The biaxial strain in the (100) plane is sought at which the in-plane stress of Al3InP4 (Amm2) comes to 1.735 GPa, to within 0.300 GPa. Runs use MACE-MPA-0 with MACE. The entries for this crystal cover -2, -1, +1 and +2 % and no other settings.

Starting at −1 %, the run gives −1.752 GPa. The value so far is too low. Since more stretching needs more tensile stress, the next run uses +1 %, which gives 1.737 GPa. With this run the target of 1.735 GPa is reached within the tolerance, after two runs in all.